# Finding the pressure at which SnGeSiC (Pmm2) reaches a target Fermi velocity

We look for the pressure that brings the Fermi velocity of SnGeSiC (Pmm2) to 8.84 ×10⁵ m/s (tolerance 0.04 ×10⁵ m/s), using PBEsol in VASP. Runs are possible only at 0, 5, 10 and 15 GPa.

At 0 GPa, the first result is 8.15 ×10⁵ m/s. The first run sits at an end of the available range, and its value is too low. This leaves settings on one side only. The next run uses 5 GPa and gives 8.61 ×10⁵ m/s.

The step moves toward the target but stops short, so we go further, to 15 GPa, and obtain 9.03 ×10⁵ m/s. The last two runs, joined by a straight line, point to about 10.5 GPa. The next run, at 10 GPa, the nearest available setting, gives 8.84 ×10⁵ m/s. The result is close enough to the target of 8.84 ×10⁵ m/s. The search stops here.